The aim is the biaxial strain in the (100) plane at which ZrTi3Si4 (Pm) has a strain normal to the plane of 0.69 %, within 0.10 %. Runs with PBE in the unnamed plane-wave code are used to find it. Runs are available only at -2.4, -1.2, +1.2 and +2.4 %.

At +2.4 %, the first result is -1.23 %. So far the value was too low. The next setting, +1.2 %, lies on the side indicated by the fact that a crystal that is stretched in a plane usually gets thinner across it. Its result was -0.61 %. By a straight line through the two latest values, the target lies at about -1.3 %. At -1.2 %, the nearest setting, the result is 0.64 %. This is within the tolerance. The search ends after three runs.